A wanted electron affinity among sheets that contain gallium

The search covers 9 sheets that contain gallium. Goal: an electron affinity of 6.076 eV, within 0.060 eV. Each candidate is run separately with PBEsol in the unnamed plane-wave code. The band gap of every candidate is known from earlier calculations and listed below.

| candidate | band gap (eV) |
|---|---|
| ZnGa2S4 | 1.2 |
| Li3Ga2FeS6 | 0.2 |
| ZnGa2Se4 | 0.5 |
| ZnGa2O4 | 0.6 |
| Ga3Te2Se | 1.5 |
| GaN | 2.3 |
| Li3Ga2InS6 | 2.4 |
| Ga3Te2S | 1.6 |
| GaBiS3 | 1.3 |

In earlier results on sheets that contain gallium, band gaps and electron affinities mostly move in opposite directions: a larger band gap, a smaller electron affinity. That guides the choice.

The first candidate is GaBiS3. Its electron affinity comes out as 4.743 eV. To bring the value up, the next candidate has a smaller band gap: Li3Ga2FeS6 (0.2 eV). It returns 6.083 eV. With this result, the crystal sought is identified.